The task is to identify which of 9 films with (11-20) faces has an electron affinity of 2.3 eV within 0.1 eV. Candidates are calculated one after another with LDA, using VASP 6.6.1. The crystal structures were relaxed beforehand with PBE.

The following table lists the band gap of the candidates as determined in earlier calculations.

| candidate | crystal structure | film | band gap (eV) |
|---|---|---|---|
| Al2AsP(11-20) | R3m | 4.0 Å | 2.04 |
| HgCdTe2(11-20) | R3m | 9.4 Å | 0.81 |
| Cs2RbNaI4(11-20) | – | 11 Å, Na at the surface | 3.13 |
| SrMg2N2(11-20) | P-3m1 | 7.3 Å | 0.66 |
| GaAlAs2(11-20) | R3m | 8.1 Å | 1.05 |
| AlGaSbAs(11-20) | P3m1 | 4.2 Å | 1.56 |
| MgBe3O4(11-20) | P3m1 | 7.2 Å | 3.94 |
| MgZnO2(11-20) | P3m1 | 9.9 Å | 1.98 |
| Ga2AsN(11-20) | R3m | 7.3 Å | 0.44 |

In earlier results for films with (11-20) faces, the band gap and the electron affinity mostly change in opposite directions. This relation, limited to films with (11-20) faces, served as a guide in the search. A first calculation is performed for SrMg2N2(11-20) and yields an electron affinity of 3.0 eV. With the result above the target, AlGaSbAs(11-20) is selected next for its larger band gap of 1.56 eV. This yields 4.0 eV. For AlGaSbAs(11-20), the deviation from the target increased rather than decreased, indicating that the band gap does not fully account for the result. The search proceeds nonetheless. With the result above the target, Cs2RbNaI4(11-20) is selected next for its larger band gap of 3.13 eV. This yields 2.5 eV. As the value exceeds the target, a candidate with a larger band gap is chosen, namely MgBe3O4(11-20) (3.94 eV), which yields 2.4 eV. This is within the tolerance of the target, 2.3 eV, and this crystal is therefore identified as the one sought. The search ended after four runs.